## Finding the share of Se replaced by S at which MoTeSe (single layer) reaches a target mean nearest-neighbour distance

The aim of this numerical experiment is to find the share of Se replaced by S at which the mean nearest-neighbour distance of MoTeSe (single layer) reaches 2.545 Å, within 0.004 Å, using r2SCAN calculations in GPAW 26.7.0. Within the present set of calculations, the setting can take only the values 0, 33.3, 66.7 and 100 %, and values in between are not accessible.

At 66.7 %, the starting point of the search, the result is 2.534 Å. Since the value is too low and a single point cannot indicate which way to proceed, a second run at 33.3 % follows. It gives 2.545 Å. With this value inside the tolerance, the search is complete after two runs.